Finding the pressure that gives GaN (wurtzite) a chosen lattice parameter c

For GaN (wurtzite), the lattice parameter c should reach 5.16 Å, give or take 0.01 Å. The setting varied is the pressure, and each run uses PBEsol in CP2K 2026.2. Runs are available only at the following settings: 0, 3, 6, 9 and 12 GPa.

At 0 GPa, the starting point, the result is 5.21 Å. Going to 3 GPa is the natural next step, because the value is too high and pressure usually shortens the lattice parameters. The run at 3 GPa gives 5.19 Å. Going the same way a bit further, the run at 6 GPa gives 5.16 Å. That falls within the tolerance, which completes the search in three runs.